Out of 14 crystals that contain silicon, the search looks for one with a minimum direct gap of 1.082 eV ± 0.100 eV. Each candidate is calculated in turn with PBE in CP2K 2026.2. For reference, the volumes per atom of the candidates, taken from earlier calculations, are as follows.

| candidate | structure | volume per atom (Å³) |
|---|---|---|
| MgSiO3 | R3c | 8.67 |
| Si2Ge | I-4m2 | 21.50 |
| Si5Ge2 | Imma | 21.32 |
| SiGe2 | I4_1/amd | 22.73 |
| Si9Sn | Cm | 21.74 |
| Si11Ge5 | Pm | 21.42 |
| Si4GeC5 | I-4 | 10.82 |
| Si5Ge | I-4m2 | 20.92 |
| ScGaSi2O7 | C2 | 11.20 |
| HfSi2N4 | I-42d | 10.53 |
| SrGaSiH | P3m1 | 19.13 |
| TiSi2SnO8 | Pmmm | 9.94 |
| SiSn | P6_3mc | 28.15 |
| SiGeSn2O8 | C2/m | 10.83 |

In earlier results for crystals that contain silicon, the minimum direct gap was mostly smaller when the volume per atom was larger. This tendency is used to select among the candidates. The search starts with Si5Ge, which gives 0.643 eV. Since the result is below target, SrGaSiH is chosen for its smaller volume per atom of 19.13 Å³. It gives 1.143 eV. The search therefore ends with this crystal, having required two runs in total.